# Picking a candidate from crystals of space group Pnma with a given mean nearest-neighbour distance

We have 10 crystals of space group Pnma and want the one whose mean nearest-neighbour distance is 1.65 Å, give or take 0.03 Å. Each candidate is calculated separately with r2SCAN in VASP. For each candidate the mean atomic mass is already available:

```
candidate,mean atomic mass (u)
ZnSbS,73.07
Sr2Ge,82.62
ZrSi,59.65
GaCd,91.07
Fe3C,44.89
BiSeCl,107.80
TiSi,37.98
LuGaO3,58.54
HfSi,103.29
SrGaBO4,33.16
```

For crystals of space group Pnma, previous results suggest that the mean atomic mass and the mean nearest-neighbour distance tend to rise together. So a candidate with a higher mean atomic mass is likely to have a larger mean nearest-neighbour distance as well.

The first candidate is BiSeCl, and its mean nearest-neighbour distance comes out at 2.81 Å.

We are above the target, so I chose TiSi, which has a lower mean atomic mass (37.98 u). The calculation gives 2.48 Å.

The result is above the target, so I moved to a crystal with a lower mean atomic mass, namely SrGaBO4 (33.16 u). That gives 1.67 Å.

So this crystal is the one, found after three runs.